**Control of the lattice parameter c of CrSb (NiAs type) by the pressure**

At which pressure does the lattice parameter c of CrSb (NiAs type) reach 5.6306 Å, within 0.0100 Å? PBEsol calculations in the unnamed code answer this. Calculations are available only at the following settings: 0, 5, 10 and 15 GPa.

At 0 GPa, the first run yields 5.7259 Å. Because pressure usually shortens the lattice parameters and the value so far is too high, 10 GPa is the setting to try next. It gives 5.5591 Å. A straight line through the last two runs reaches the target at about 5.7 GPa. The nearest available setting, 5 GPa, gives 5.6322 Å. With this value inside the tolerance, the search is complete after three runs.

All runs, in the order performed, are collected in the table below.

```
pressure (GPa),c (Å)
0,5.7259
10,5.5591
5,5.6322
```